**Finding the number of layers that gives GeSnTeSe (Pmc2_1) a chosen minimum direct gap**

This entry seeks the number of layers at which GeSnTeSe (Pmc2_1) has a minimum direct gap of 0.82 eV. A deviation of 0.01 eV is accepted. The runs use rev-vdW-DF2 in Quantum ESPRESSO 7.5. Each run must use one of the settings 1, 2, 3 and 4 layers.

The search starts at 4 layers. The value there is 0.76 eV.

The opening run used the extreme setting at one end. Its value lay below the target. The remaining candidates all lie on one side of it. Of these, 2 layers comes next. It yields 0.95 eV.

Between 2 layers and 4 layers the value passes the target. The setting 3 layers is tried next. It yields 0.82 eV.

This lies within the tolerance, and the search ends.